Our aim is to find the pressure at which CoSi2 (fluorite) has a volume per atom of 12.237 Å³, within 0.020 Å³. To this end we carry out a series of rSCAN calculations in GPAW 26.7.0. The only settings at which we can run the calculation are 0, 2, 4 and 6 GPa.

The first run, at 0 GPa, gives 12.584 Å³.
So far the result is too high. Physics tells us that pressure lowers the volume per atom, and following that hint we move to 4 GPa, where the value comes out at 12.341 Å³.
Fitting a straight line to the last two points, we expect the target at about 5.7 GPa, so the next run is at 6 GPa, the nearest available setting. It yields 12.228 Å³.
The result therefore lies close enough to the target of 12.237 Å³, and we stop after three runs.